## Matching a target longitudinal speed of sound among crystals that contain tellurium

This search looked for a crystal among 12 crystals that contain tellurium whose longitudinal speed of sound came to 2.8 km/s within 0.1 km/s, calculating each candidate in turn with MACE-MPA-0 in MACE 0.3.16. Earlier calculations had already given the mean nearest-neighbour distance of every candidate. These values were as follows.

```
candidate           mean nearest-neighbour distance (Å)
CdHg2Te3 (P3m1)                                  2.8787
CaTeO4 (P6_222)                                  1.9340
Zn5Te4S (R3m)                                    2.5857
ZnBeTe2 (P3m1)                                   2.5246
NaBiTe2 (Fdd2)                                   3.0396
Mg2TeS (R3m)                                     2.5757
NaLiGeTeO6 (R3)                                  1.9787
BaSnTeO2 (P4/mmm)                                2.5789
BaTe (rock salt)                                 3.5413
HgCdTe2 (P4/mmm)                                 3.0823
BaSrZnTeO6 (F-43m)                               2.1645
Na2TeO3 (P-3)                                    2.0823
```

The choice of candidates followed earlier results for crystals that contain tellurium, in which a larger mean nearest-neighbour distance mostly came with a lower longitudinal speed of sound.

The search started with ZnBeTe2, for which the result was 4.2 km/s. Since the value was above the target, the search moved to a larger mean nearest-neighbour distance with HgCdTe2, at 3.0823 Å, which gave 2.8 km/s. The result matched the target of 2.8 km/s within the tolerance, so this crystal was the one sought.